For TaNbW2Se8 (P-6m2), the strain along [11-20] under uniaxial stress giving a density of 8.60 g/cm³ within 0.01 g/cm³ is sought by calculation (PBE+D3(BJ), VASP 6.6.1). Only the following settings are open for runs: -1.5, -1, -0.5 and 0 %.

At 0 % the first run gives 8.57 g/cm³.

So far the value is too low. The next run uses -1 %, chosen because stretching a crystal usually lowers its density. It gives 8.63 g/cm³.

From a linear estimate through the last two points, the target lies at about -0.50 %. The nearest setting available is -0.5 %, which gives 8.60 g/cm³.

That meets the target 8.60 g/cm³ within tolerance. Search stopped after three runs.